Among 9 crystals that contain antimony, we seek one whose band gap equals 1.2 eV within 0.1 eV. The band gap is computed with PBE+D3 in PySCF 2.15.1, for a single candidate per run. All structures come from a preceding relaxation carried out with PBE+D3(BJ). Each candidate is listed below with its mean atomic mass, which is known in advance.

```
candidate          mean atomic mass (u)
BiSbS2I2 (Pmc2_1)                108.11
Sb4Se3S3 (Pmn2_1)                 82.01
Sb2Te3 (R-3m)                    125.26
Bi3SbTe5Se (Pm)                  146.57
BiSb3Te4Se2 (Pm)                 124.26
Bi3SbS6 (R3m)                     94.11
Sb2Se3 (Pnma)                     96.09
LiSbO2 (P4mm)                     40.17
AuSbAsBr (R3m)                   118.39
```

Among crystals that contain antimony, a higher mean atomic mass mostly goes with a smaller band gap, as earlier results show. We use this to choose which candidate to calculate.

For Bi3SbS6, the first candidate, the band gap is 0.5 eV. Too low. The next candidate should have a lower mean atomic mass, so we take LiSbO2, whose mean atomic mass is 40.17 u. Result: 1.2 eV. The search is complete: this is the crystal we were after, found after two runs.